For InOF (Fddd), we search for the biaxial strain in the (010) plane that brings the volume per atom to 13.486 Å³. A result within 0.010 Å³ counts as a match. The method is PBE, and the program is SIESTA. The runs are limited to -0.75, 0, +0.75 and +1.5 %.

We start at 0 %. The result is 13.398 Å³.

It is known that stretching a crystal usually gives it more volume. The current value is too low, so the next setting was +1.5 %. This run gave 13.585 Å³.

We draw a straight line through the last two results. It meets the target at about +0.71 %. So we run at +0.75 %, the closest available setting, and get 13.490 Å³.

That is close enough to the target of 13.486 Å³. The search stops here.